Which pressure gives MgS (rock salt) a mean nearest-neighbour distance of 2.5441 Å, within 0.0050 Å? This is determined with r2SCAN in GPAW. Runs are possible only at the following settings: 0, 3, 6, 9 and 12 GPa.

The search starts at 0 GPa, with a result of 2.6025 Å. The value so far is too high. Since pressure usually brings the atoms closer together, the next run uses 6 GPa, which gives 2.5462 Å. This is within the tolerance. The search is complete after two runs.